### Finding a target transverse speed of sound among crystals that contain titanium

Among 10 crystals that contain titanium, I searched for one with a transverse speed of sound within 0.1 km/s of 3.3 km/s, calculating the candidates one at a time with r2SCAN in the unnamed code.

For all candidates, the mean atomic mass was known beforehand. It is listed here.

```
candidate	structure	mean atomic mass (u)
Sr2Ti2O5	P4/mmm	39.00
HfTiSi2Ge2	F222	71.30
HfTiN	Pmn2_1	80.12
Ti2Co3Ir3	R-3m	106.15
TiZnO3	Pna2_1	32.25
ZrTiC2	P4/mmm	40.78
TiAlAg	P3m1	60.91
Ti3NbN4	Cmmm	36.57
TiAgIr2	P4/mmm	135.04
Ti2NbAl5	P4/mmm	40.44
```

For crystals that contain titanium, earlier results indicate that a higher mean atomic mass mostly goes with a smaller value of transverse speed of sound, and I chose the candidates with this in mind.

My first calculation was for HfTiN. The result is 3.5 km/s. Since the result is too high, the next candidate has a higher mean atomic mass. I chose Ti2Co3Ir3 (106.15 u), which gives 3.3 km/s. So this is the crystal that the search was meant to find, reached after two runs.